Search among crystals that contain aluminium for a given minimum direct gap

This section searches 11 crystals that contain aluminium for one with a minimum direct gap of 2.2 eV to within 0.2 eV, calculating the minimum direct gap of each candidate in turn with PBE in VASP. The mean nearest-neighbour distance of each candidate, known from earlier calculations, is listed below.

```
candidate    structure  mean nearest-neighbour distance (Å)
Al8Sb3As3P2       P3m1                                2.500
VAlO4            I-4m2                                1.882
Ga3AlN4          P-43m                                1.931
YAlO3              R32                                2.025
CaTiAl2O6          R32                                1.901
Al7Sb5As2          R3m                                2.603
AlIn3As3P           Pm                                2.538
YAl4N5            R-3m                                2.105
Al3InAs4            Pm                                2.498
Al6As3P2N         P31m                                2.215
ScAlO3             R3m                                1.928
```

Earlier results for crystals that contain aluminium show that those with a larger mean nearest-neighbour distance mostly have a smaller minimum direct gap. This guides the choice of candidates.

The first candidate is ScAlO3. Its minimum direct gap comes out as 4.3 eV. Since the result exceeds the target, the search turns to Al6As3P2N, whose mean nearest-neighbour distance is larger, at 2.215 Å. Its result is 0.7 eV. From the last two results, a linear estimate places the target at a mean nearest-neighbour distance of about 2.095 Å. The candidate nearest to this is YAl4N5, with a mean nearest-neighbour distance of 2.105 Å. It gives 1.3 eV. The straight line through the two latest results reaches the target near a mean nearest-neighbour distance of 1.940 Å. The nearest candidate left is Ga3AlN4, at 1.931 Å, which gives 2.2 eV. This meets the target within the tolerance, and the search among the crystals ends here.